Finding the strain along [110] under uniaxial stress that gives Ca2Au2Pb (P4/mbm) a target volume per atom

This work finds, by MACE-MPA-0 calculations with MACE, the strain along [110] under uniaxial stress for which the volume per atom of Ca2Au2Pb (P4/mbm) equals 25.77 Å³ to within 0.01 Å³. Runs are available at -1, 0, +1 and +2 % and at no intermediate values.

We start at 0 % and obtain 25.68 Å³.

Because stretching a crystal usually gives it more volume, a result that is too low points to +2 % as the next setting. This run gives 25.86 Å³.

The linear estimate from the last two runs is about +1.0 %. At +1 %, nearest to it, the result is 25.77 Å³.

This lies within the tolerance of the target, so the search ends after three runs.